**Finding a crystal with a chosen density among crystals that contain sulfur**

The task is to find, among 10 crystals that contain sulfur, a crystal with a density of 4.19 g/cm³, to within 0.09 g/cm³. Each candidate is calculated separately with r2SCAN+D3(BJ)+SOC in the unnamed code. Each candidate comes with a known mean atomic mass, as listed here.

| candidate | structure | mean atomic mass (u) |
|---|---|---|
| Cu2HgGeS4 | I-42m | 66.1 |
| ZnS | zinc blende | 48.7 |
| WSeS | C2/m | 98.3 |
| Cu3SbS4 | I-42m | 55.1 |
| Nb5W3Se8S8 | P1 | 79.3 |
| ZrHfS4 | P-4m2 | 66.3 |
| AlInCu2SeS3 | P1 | 55.5 |
| Ga4TeSeS2 | P3m1 | 68.7 |
| CdCu2SnSe3S | Cm | 78.4 |
| Mg4Se3S | R3m | 45.8 |

A trend from earlier results guides the choice. Among crystals that contain sulfur, those whose mean atomic mass is higher mostly have a density that is higher.

Our first calculation is for Cu3SbS4. The density is 4.81 g/cm³. The value is above the target. We therefore choose ZnS, which has a lower mean atomic mass of 48.7 u, and obtain 4.20 g/cm³. This is within the tolerance of the target, so this crystal is the one we were looking for.